Which of 11 crystals of three elements has a volume per atom of 10.24 Å³, to within 0.50 Å³? We calculate the volume per atom one candidate at a time with PET-OMat-S in UPET 0.3.1. The known mean atomic mass of each candidate is given in the following table.

| candidate | structure | mean atomic mass (u) |
|---|---|---|
| YCd3Si2 | P6/mmm | 80.4 |
| In2CdS4 | spinel | 67.2 |
| HfVO4 | P4/mmm | 48.9 |
| Ag2SnTe3 | Cmc2_1 | 119.5 |
| CoNiPd2 | P3m1 | 82.6 |
| Hf2VC3 | P2/m | 74.0 |
| Ta2NbGe6 | C222 | 99.0 |
| Ge2Sn3C | I-4m2 | 85.6 |
| Al4CuPt3 | R3 | 94.6 |
| TaAl2Co3 | Cm | 68.6 |
| TiTa2Si2 | P4/mbm | 93.2 |

For crystals of three elements, earlier results suggest that the mean atomic mass and the volume per atom tend to rise together. That helps in choosing which candidate to try.

1. The search begins with TiTa2Si2. Its calculated volume per atom is 15.59 Å³.
2. Since the value is too high, we move to CoNiPd2, which has a lower mean atomic mass (82.6 u). The result is 13.29 Å³.
3. A straight line through the last two results puts the target at a mean atomic mass of about 68.5 u. Of the crystals left, TaAl2Co3 comes nearest, at 68.6 u, and gives 12.98 Å³.
4. We need a lower value, so we choose In2CdS4 with its lower mean atomic mass of 67.2 u. It gives 23.91 Å³.
5. The rule of thumb fails for In2CdS4, whose result lies further from the target. So the mean atomic mass is only part of the story, and we go on. Since the value is too high, we move to HfVO4, which has a lower mean atomic mass (48.9 u). The result is 10.10 Å³.

With 10.10 Å³, HfVO4 meets the target of 10.24 Å³, after five runs.